For SiC (wurtzite), runs with PBEsol in VASP search for the thickness of a hydrogen-capped film with (11-20) faces that brings the minimum direct gap to 3.52 eV, within 0.04 eV. Runs are possible only at 4.6, 6.2, 7.7 and 9.2 Å.

With 7.7 Å as the starting point, the value is 2.89 eV. With the value below target and no direction yet known, a run at 4.6 Å follows and yields 3.52 eV. This falls within the tolerance, so the search for 3.52 eV ends with two runs.